### Matching a set band gap within crystals of space group Immm

The search covers 11 crystals of space group Immm and seeks a band gap of 3.54 eV, within 0.10 eV, using HSE06 in the unnamed code for one candidate after another. A separate method, PBE, supplies the relaxed crystal structures used here. Each candidate comes with a known mean atomic mass, given below.

| candidate | mean atomic mass (u) |
|---|---|
| GeSnO4 | 42.6 |
| Mg3Zn2O5 | 28.4 |
| YSc2N3 | 36.8 |
| TiSi3O8 | 21.7 |
| HfGe3O8 | 43.7 |
| Pb3Se2S | 135.3 |
| Li2Ag2SO | 46.3 |
| TiSn3O8 | 44.3 |
| Zr2GeO6 | 39.0 |
| TiVW2O8 | 49.5 |
| HfTi3O8 | 37.5 |

In earlier results for crystals of space group Immm, the band gap is mostly smaller when the mean atomic mass is higher. The candidates are chosen with this in mind.

1. Starting with Pb3Se2S, the search obtains 0.88 eV.
2. The result falls short of the target. The search moves to a lower mean atomic mass and takes TiVW2O8 (49.5 u), which gives 0.00 eV.
3. Against the rule of thumb, TiVW2O8 lands further from the target. The mean atomic mass is not all that counts. Since the value lies below the target, the search picks TiSi3O8, whose mean atomic mass of 21.7 u is lower. It gives 3.59 eV.

After three runs, TiSi3O8 reaches the target with a value of 3.59 eV.